This search concerned the biaxial strain in the (001) plane needed for MgZn2CdS4 (Pm) to reach a volume per atom of 21.510 Å³, within 0.070 Å³. The volume per atom was calculated with PET-MAD-S 1.6, using UPET. Runs were possible at -1.5, 0, +1.5 and +3 % and at no intermediate or further settings.

The first value obtained, at 0 %, was 21.653 Å³. At this stage the result was too high. It is known that stretching a crystal usually gives it more volume, so the search moved to −1.5 %. There the value was 21.291 Å³. Although the target of 21.510 Å³ fell between the results for the neighbouring settings −1.5 % and 0 %, both missed it by more than the tolerance. The best of them was 0 %, which gave 21.653 Å³. A linear estimate put the target at about −0.6 %.